Goal: find the biaxial strain in the (010) plane at which Sn2SeS (Pmn2_1) has an in-plane stress of 0.7 GPa (±0.2 GPa). All runs used rev-vdW-DF2 in Quantum ESPRESSO 7.5. Runs are only available at -2, -1, +1 and +2 %.

First run at −2 %, result −1.9 GPa.

Since more stretching needs more tensile stress and the value so far is too low, +1 % is the next setting to try. It gives 0.8 GPa. This is within the tolerance, and the search is done.